Which of 12 crystals that contain aluminium has a density of 6.05 g/cm³, within 0.10 g/cm³? The candidates are calculated one by one with PET-MAD-S 1.6 in UPET 0.3.1.

The table below lists the candidates together with their mean atomic masses, which are already known.

```
candidate     structure  mean atomic mass (u)
AlIn2AsP2            Cm                 65.58
Al4CuPt          P4/mmm                 61.09
Al3InN4              Pm                 31.47
AlAuSeS      I2_12_12_1                 83.75
AlIn3Sb2N2         Cmm2                 80.37
K2AlIn            F-43m                 55.00
AlCuGeSe4           I-4                 68.43
Y3AlP4            Pm-3m                 52.20
AlNO4            P3_121                 17.50
NaAlBrN             R3m                 35.97
Al4GaSb3As2          Cm                 69.28
AlF3               R-3c                 20.99
```

Earlier results for crystals that contain aluminium show that those with a higher mean atomic mass mostly have a higher density. This guides the choice of candidates.

A first calculation for Al4GaSb3As2 yields 4.31 g/cm³. Since the value is too low, a candidate with a higher mean atomic mass follows, namely AlAuSeS with 83.75 u. The calculation gives 6.22 g/cm³. A straight line through the last two results puts the target at a mean atomic mass of about 82.46 u. Of the remaining candidates, AlIn3Sb2N2 comes nearest (80.37 u), and it gives 6.07 g/cm³. This crystal is therefore the one sought, and the search ends.